Reaching a set lattice parameter c in TiB2 (P6/mmm) by changing the pressure

For TiB2 (P6/mmm), which pressure brings the lattice parameter c to 3.206 Å, within 0.001 Å? We calculate it with PBE, using SIESTA 5.4.2. The settings we can actually compute are 0, 1.5, 3 and 4.5 GPa, and no others.

The first run, at 0 GPa, gives 3.226 Å. The current value is too high, and pressure usually shortens the lattice parameters. So the next run uses 3 GPa. The result is 3.211 Å.

Drawing a line through the last two points puts the target near 4.0 GPa. We take 4.5 GPa, the closest option, and get 3.204 Å. Between 3 GPa and 4.5 GPa, which are neighbours, the result passes through 3.206 Å. Still, neither run is within the tolerance. We report 4.5 GPa as the closest, at 3.204 Å. A straight line between the two points gives about 4.1 GPa for the target.